The question here is at which biaxial strain in the (11-20) plane the mean nearest-neighbour distance of W3Mo (R-3m) reaches 2.7256 Å, within 0.0008 Å. I answered it with PET-MAD-S 1.6 calculations in UPET 0.3.1. Only a fixed set of settings could be run, namely 0, +1.2, +2.4 and +3.6 %.

I began at 0 %, which gave 2.7413 Å. At the extreme setting used first, the result came out too high. This left settings on one side only, and the following run, at +1.2 %, gave 2.7359 Å.

The last two runs, joined by a straight line, point to about +3.5 %. I therefore calculated at +3.6 % and obtained 2.7258 Å. This falls within the tolerance, and the search was complete.